Matching a desired mean nearest-neighbour distance within a set of crystals that contain copper

In this example we ask which of 12 crystals that contain copper has a mean nearest-neighbour distance of 1.94 Å, within 0.01 Å. The mean nearest-neighbour distance is calculated for one candidate at a time, using WC in GPAW. Before we begin, we collect the known values of mean atomic mass for all candidates in a table.

| candidate | structure | mean atomic mass (u) |
|---|---|---|
| CuI | wurtzite | 95.22 |
| CuAg | P4/mmm | 85.71 |
| CaCu5 | P6/mmm | 59.63 |
| AlCuAgPt | Pmmm | 98.37 |
| TiAlCu2 | P4mm | 50.49 |
| CuO | P4_2/mmc | 39.77 |
| Cu5W | P6_322 | 83.60 |
| ZrCu2Hg | Heusler | 104.73 |
| CdCuAgSiSe4 | I-4 | 78.47 |
| AlCu | R-3m | 45.26 |
| TiCu4Ag | F-43m | 68.32 |
| Cu2AgPSe4 | I-42m | 72.73 |

For crystals that contain copper, earlier results suggest a simple rule: where the mean atomic mass is higher, the mean nearest-neighbour distance is mostly larger as well. We let this rule guide the search.

We begin with AlCu. Its mean nearest-neighbour distance comes out as 2.59 Å.

We are above the target, so we look for a lower mean atomic mass. The choice falls on CuO, with 39.77 u, which gives 1.94 Å.

This crystal meets the target within the tolerance, which concludes the search.